### Crystals of two elements: search by Young's modulus

The goal is a Young's modulus of 53.9 GPa, within 7.0 GPa, among 11 crystals of two elements. We calculate candidates one by one with rVV10 in the unnamed code.

Earlier calculations give the volume per atom for every candidate, as the following table shows.

| candidate | structure | volume per atom (Å³) |
|---|---|---|
| TeSe11 | C2 | 27.5 |
| SbTe | P-3m1 | 33.9 |
| WTe2 | Pa-3 | 25.9 |
| BN | wurtzite | 6.0 |
| SnS | NiAs type | 26.0 |
| WSe2 | R3m | 21.4 |
| BN | P6_3/mmc | 9.2 |
| NiO2 | P6_3mc | 10.0 |
| PtSe2 | CdI2 type | 21.8 |
| Se2C | Pa-3 | 28.9 |
| SiO2 | CdI2 type | 9.7 |

The choice of candidates follows earlier results for crystals of two elements, in which those with a larger volume per atom mostly show a lower Young's modulus. We begin with WTe2 and obtain a Young's modulus of 113.2 GPa. Since the value is too high, we try TeSe11, which has a larger volume per atom (27.5 Å³). It gives 36.9 GPa. We need a higher result, so we take SnS, with a smaller volume per atom of 26.0 Å³. The calculation gives 58.1 GPa. So this crystal is the one we look for, found after three runs.